We determine, through calculations with PBEsol in VASP 6.6.1, the strain along [11-20] under uniaxial stress at which the volume per atom of NbWC (P3m1) equals 12.94 Å³ within 0.01 Å³. Because the runs could be performed only at -1, -0.5, 0, +0.5 and +1 %, the search for the wanted value is restricted to these settings.

Starting at 0 %, the calculation returns 13.01 Å³.
The value so far was too high. Because stretching a crystal usually gives it more volume, the next run used -1 %, which gave 12.94 Å³.
This meets the target of 12.94 Å³ within the tolerance, and the search stops.